The question is at which biaxial strain in the (0001) plane the volume per atom of MgSiN2 (R3m) reaches 11.687 Å³, within 0.040 Å³. I answer it with SevenNet-0 calculations in SevenNet 0.13.0. Runs are available only at -1.5, 0, +1.5 and +3 %.

Starting point: 0 %, with a result of 11.146 Å³. Status: the value is too low. From physics, stretching a crystal usually gives it more volume. I therefore ran +3 % next, which returned 11.686 Å³. This is close enough to the target of 11.687 Å³, and the search ends after two runs.